Finding the pressure that gives K2Te (antifluorite) the wanted volume per atom

We want the pressure at which K2Te (antifluorite) has a volume per atom of 40.25 Å³, to within 0.40 Å³. To find it we run PBEsol in GPAW at several settings. Calculations can be done at 0, 1.5, 3 and 4.5 GPa, and at no other setting.

The first run, at 3 GPa, gives 37.78 Å³. The current result is too low. It helps to recall that pressure lowers the volume per atom. Following that, we moved to 0 GPa, with a result of 43.77 Å³. Fitting a straight line to the last two runs gives an estimate of about 1.8 GPa. We take 1.5 GPa, as close as we can get, and obtain 40.22 Å³. This is close enough to the target of 40.25 Å³, and the search stops after three runs.